This search looks for a density of 7.832 g/cm³, within 0.300 g/cm³, among 12 crystals of the CsCl type. Each candidate is calculated in turn, using PBE in VASP.

The table lists the mean atomic mass of each candidate. These values are already known.

| candidate | mean atomic mass (u) |
|---|---|
| GaTe | 99 |
| ZrCo | 75 |
| TaAl | 104 |
| LiIn | 61 |
| KW | 111 |
| ZrCu | 77 |
| PdBi | 158 |
| AlIn | 71 |
| ZnPb | 136 |
| SiPb | 118 |
| TiCu | 56 |
| HfCu | 121 |

For crystals of the CsCl type, earlier results link the two properties. Those with a higher mean atomic mass mostly have a higher density. The next candidate is chosen on this basis. We start with KW. It gives 7.273 g/cm³. This is too low. So a crystal with a higher mean atomic mass is next: SiPb, with 118 u. It gives 8.114 g/cm³. This crystal is the match. The search took two runs.